Question: at which strain along [001] under uniaxial stress does the mean nearest-neighbour distance of AlGaO3 (Cm) reach 1.827 Å, within 0.001 Å? Calculations with PBEsol in VASP 6.6.1 are used to find out. Runs can be done only at -2, -1, 0, +1 and +2 %.

Run 1, at +1 %, yields 1.830 Å. Stretching a crystal usually moves its atoms apart. With the value too high, that points to 0 % as the next setting. Result: 1.827 Å. This meets the target of 1.827 Å. Search ends.